### Screening crystals that contain manganese for a target maximum atomic spin moment

Among 13 crystals that contain manganese, which one has a maximum atomic spin moment equal to 2.224 μB, to within 0.100 μB? We answer this by calculating the maximum atomic spin moment of candidates in turn, using PBE in GPAW with local orbitals.

We begin with the density of states near the Fermi level of each candidate, known from previous calculations and set out below.

```
candidate          DOS within 0.2 eV of the Fermi level (states/eV per atom)
Mn4AlGaC4 (C2/m)                                                       0.666
Mn3Zn2Tl (P4/mmm)                                                      0.688
Mn2BeSeS2 (P3m1)                                                       0.286
MnCu2SnS4 (I-42m)                                                      0.126
MnSi (P2_13)                                                           0.618
Mn4AlGaB4 (C2/m)                                                       0.555
Mn2As (P4/nmm)                                                         0.528
MnFe6Co (P4/mmm)                                                       0.874
Mn4AlGaP4 (C2/m)                                                       0.850
Mn3Sn (P6_3/mmc)                                                       0.878
MnCu5 (P2/m)                                                           0.450
MnIrBi2O6 (P4mm)                                                       0.362
MnMoP2 (P-3m1)                                                         0.538
```

For crystals that contain manganese, earlier results indicate that the maximum atomic spin moment is mostly smaller where the density of states near the Fermi level is higher. We let this steer the search.

Starting with Mn2As, the calculation gives 2.986 μB.

To bring the value down, we move to Mn4AlGaC4, whose density of states near the Fermi level of 0.666 states/eV per atom is higher. Its result is 2.286 μB.

This crystal is therefore the one we wanted, found after two runs.